### Dependence of the density of CaZrIr6Si4 (P6/mmm) on pressure

We determine the pressure at which the density of CaZrIr6Si4 (P6/mmm) reaches 12.64 g/cm³, within 0.02 g/cm³, using PET-OMAD-S calculations in UPET 0.3.1. Calculations are available only at 0, 3, 6 and 9 GPa.

We begin at 0 GPa, which gives 12.31 g/cm³. It is known that pressure raises the density. As the result was too low, the search moved to 6 GPa and obtained 12.63 g/cm³. The result meets the target of 12.64 g/cm³ within the tolerance, ending the search after two runs.